A crystal among crystals of space group C2/m with the target band gap

I went looking among 9 crystals of space group C2/m for one with a band gap of 3.21 eV (tolerance 0.20 eV), running VASP 6.6.1 with PBE+U on one candidate after another. Before these calculations I had relaxed the crystal structures with PBEsol.

Here are the candidates with their mean atomic mass, which I had beforehand:

```
candidate   mean atomic mass (u)
ScGa2Cu3O6                    39
Y2Si2O7                       31
Li5In3O4                      37
Mg3Zn2O5                      28
In3Cu5O4                      61
EuZrC4                        49
Li4NbAu3O8                    52
ScAl2Cu3O6                    32
Lu2Si2O7                      47
```

The choice was guided by earlier results on crystals of space group C2/m: those with a higher mean atomic mass mostly have a smaller band gap. The first crystal I calculated was Li4NbAu3O8, which gave 0.00 eV. As the last result was too low, the search moved to a lower mean atomic mass and took Li5In3O4 (37 u), giving 0.00 eV. That was too low. I tried Mg3Zn2O5 next, with a mean atomic mass of 28 u, which is lower, and found 3.32 eV. So this is the crystal I was looking for, and I stopped after three runs.